The question addressed is which biaxial strain in its plane gives Hf2Pt2Se3S5 (single layer) a band gap of 0.959 eV to within 0.020 eV. The answer comes from a series of PBEsol calculations in VASP 6.6.1. Runs are possible only at the following settings: 0, +0.75, +1.5 and +3 %.

At 0 %, the starting point, the result is 0.871 eV. With the starting setting at the edge of what is available and its result below the target, the search can only proceed in one direction. It moves to +0.75 %, where the calculation returns 0.970 eV. This result lies within the tolerance around the target of 0.959 eV, so the search stops here after two runs.